To see where the shortest interatomic distance of Ba (bcc) comes to 4.05 Å within 0.04 Å, I varied the pressure and calculated each case with PBEsol in the unnamed code. The settings available to me are -1, 0, 0.3, 0.7, 1.5, 3, 5, 7.5 and 10 GPa, and nothing in between.

Starting at 0.7 GPa, I got a value of 4.13 Å. The last result was too high, and since pressure usually brings the atoms closer together, 5 GPa was the sensible next setting. That run gave 3.75 Å. The last two runs, joined by a straight line, point to about 1.61 GPa. I went with 1.5 GPa, the closest I could do, which gave 4.04 Å. That falls within the tolerance, so I did not need further runs. It took three runs in all.